The task is to find, among 10 crystals of space group I4/mmm, one with a maximum zone-centre phonon frequency without LO shift of 1794.1 cm⁻¹ (within 20.0 cm⁻¹). Candidates are calculated one by one using CHGNet 0.3.0 in the chgnet package.

Already known for all candidates is the mean atomic mass, listed below.

| candidate | mean atomic mass (u) |
|---|---|
| Sc4AlN5 | 27.7 |
| MgC2 | 16.1 |
| FeNi2 | 57.7 |
| In2CdF4 | 59.7 |
| Ba2Fe2Se2Cl2O | 70.1 |
| Sr2TiO4 | 41.0 |
| Bi2TeO2 | 115.5 |
| Be12Pt | 23.3 |
| Cr2Al | 43.7 |
| Ba2Fe2H2Se2O | 62.5 |

For crystals of space group I4/mmm, the mean atomic mass and the maximum zone-centre phonon frequency without LO shift have mostly moved in opposite directions in earlier results. So we pick candidates with that in mind.

The search opens with Sc4AlN5, whose maximum zone-centre phonon frequency without LO shift is 656.2 cm⁻¹.

Since the result is too low, we turn to MgC2, which has a lower mean atomic mass (16.1 u). It gives 1799.9 cm⁻¹.

That fits the target of 1794.1 cm⁻¹. The crystal is found after two runs.